Among 16 crystals of space group R3m, one with a minimum direct gap of 3.22 eV, to within 0.20 eV, is sought. Each candidate is calculated in turn with PBE0 in VASP 6.6.1. Before these calculations, all structures had been relaxed with PBEsol.

Known values of the mean atomic mass for all candidates are given below.

| candidate | mean atomic mass (u) |
|---|---|
| Al3GaAs2P2 | 45 |
| Ga4InP5 | 55 |
| Ga2AsP | 61 |
| SrTiO3 | 37 |
| AlGaIn2Sb4 | 102 |
| GaInAs2 | 84 |
| B2PN | 17 |
| BaTiO3 | 47 |
| Al3In2SbAs4 | 73 |
| MgHg3Se2S2 | 106 |
| MgPbSeS | 86 |
| Ge2TeSe | 88 |
| Mg2Cd2TeSe3 | 80 |
| NaSeCN | 32 |
| Zn3BeS4 | 42 |
| NaCNO | 16 |

Earlier data on crystals of space group R3m show that the minimum direct gap is mostly smaller where the mean atomic mass is higher. This holds for crystals of space group R3m and directs the search.

First, Ge2TeSe is calculated: 1.05 eV.

The result falls short of the target. Ga4InP5, whose mean atomic mass is lower at 55 u, follows and gives 2.73 eV.

A straight line through the last two results puts the target at a mean atomic mass of about 45 u. Al3GaAs2P2 comes nearest among those left, at 45 u, and gives 3.24 eV.

This is the crystal that was looked for, and the search ends.